Among 15 crystals that contain molybdenum, which one has a volume per atom equal to 15.308 Å³, to within 0.300 Å³? We answer this by calculating the volume per atom of candidates in turn, using r2SCAN in VASP.

The mean atomic mass of each candidate is already known and is given in the table below.

```
candidate       structure  mean atomic mass (u)
HfW2MoN4            P-3m1                  87.3
NbMo2N3             P-3m1                  54.5
Ta2NbMoP4            Pmm2                  84.3
Hf2Mo              I4/mmm                 151.0
TiMoSi       half-Heusler                  57.3
Hf2WMo3N6            P3m1                  76.1
Ti2Ru3MoSi3          Amm2                  64.3
TiMo3N4              P2/m                  49.0
RuWMo2            Heusler                 119.2
Nb3MoO8              Cmmm                  41.9
CuIrMo2              Pmm2                 111.9
TiRuMo2CN            Pmm2                  61.1
MoB2               P6/mmm                  39.2
TiMoN2                P-6                  43.0
W5Mo2N7             P-6m2                  86.4
```

Among crystals that contain molybdenum, a higher mean atomic mass has mostly gone with a larger volume per atom in earlier results, and this guides which candidate to try.

Starting with W5Mo2N7, the calculation gives 10.238 Å³. Too low, so a higher mean atomic mass is wanted. We take RuWMo2 (119.2 u), which yields 15.342 Å³. That matches the target of 15.308 Å³, so this crystal is the one sought.